We look for a crystal among 12 crystals of three elements with a Young's modulus of 230 GPa. A result within 10 GPa counts. Each candidate is calculated on its own with PET-MAD-S 1.6 in UPET.

For each candidate, the mean nearest-neighbour distance is already known from earlier calculations. The table shows these values.

| candidate | structure | mean nearest-neighbour distance (Å) |
|---|---|---|
| RbPbI3 | Cmcm | 3.3243 |
| ScInN2 | C2/c | 2.2525 |
| HfTa3C4 | P4/mmm | 2.2326 |
| ZrTi3Si4 | P2_1/m | 2.4985 |
| ZrPtSi | Pnma | 2.5773 |
| Ta4Si3Ge | Pmmm | 2.5519 |
| W2MoSe9 | Cmmm | 2.4456 |
| PdPtTe4 | P2_1/c | 2.7650 |
| AlAgTe2 | R-3m | 2.8857 |
| Ti8Si5Ge3 | P2/m | 2.5988 |
| TaSi7C8 | R3m | 1.8982 |
| Nb3VN5 | Cm | 2.0414 |

The choice was guided by earlier results for crystals of three elements. In that group, those with a larger mean nearest-neighbour distance mostly have a lower Young's modulus.

We start with ZrPtSi. The result is 210 GPa. That value is too low. We move to a smaller mean nearest-neighbour distance and take ZrTi3Si4, whose mean nearest-neighbour distance is 2.4985 Å. The result is 226 GPa. This result is within the tolerance, so the search is over. This is the crystal we wanted.